## Finding the biaxial strain in the (0001) plane that gives Si3Ge (P3m1) a chosen density

At which biaxial strain in the (0001) plane does the density of Si3Ge (P3m1) reach 3.22 g/cm³, within 0.01 g/cm³? Calculations with AM05 in VASP 6.6.1 answer this. Calculations are available only at the following settings: -1.6, -0.8, 0, +0.8 and +1.6 %.

We start at +0.8 % and obtain 3.10 g/cm³. The value so far is too low. Since stretching a crystal usually lowers its density, the next setting should lie on the side this indicates, so we try −0.8 %. It gives 3.18 g/cm³. If we draw a straight line through the last two results, it meets the target near −1.60 %. We run at −1.6 %, the closest setting available, and obtain 3.22 g/cm³. The search therefore ends after three runs, since the result is within the tolerance.

To summarize, the table that follows gives each run in turn, in the order in which they were made.

```
strain (%)  density (g/cm³)
0.8                    3.10
−0.8                   3.18
−1.6                   3.22
```